For Si3GeO8 (Immm), the aim was to find the biaxial strain in the (010) plane at which the mean nearest-neighbour distance came to 1.81 Å, to within 0.01 Å. This was done by calculations with PBEsol, using the unnamed plane-wave code. No settings other than -1.5, 0, +1.5 and +3 % could be used for the runs.

The first run, at 0 %, gave 1.78 Å. Because stretching a crystal usually moves its atoms apart, and the value up to this point was too low, +1.5 % was taken as the next setting. It yielded 1.79 Å.

Moving further in the same direction, to +3 %, gave 1.81 Å, since the last step had not gone far enough. This result met the target of 1.81 Å within the tolerance, which ended the search after three runs.